This section determines the share of Zn replaced by Mg for which the density of Zn (hcp) is 6.0 g/cm³ within 0.3 g/cm³. All runs use r2SCAN in GPAW. Runs are available at 0, 25, 50, 87.5 and 100 % and at no intermediate or further settings.

The first run, at 50 %, gives 4.3 g/cm³. The value is below the target, and the direction of change is not yet known, so a second run is done at 0 %, giving 7.5 g/cm³.

From the last two runs, a linear estimate gives roughly 23 %. The next run is therefore at 25 %, the nearest possible setting, and gives 5.9 g/cm³. This is sufficiently close to the target of 6.0 g/cm³, so the search ends after three runs.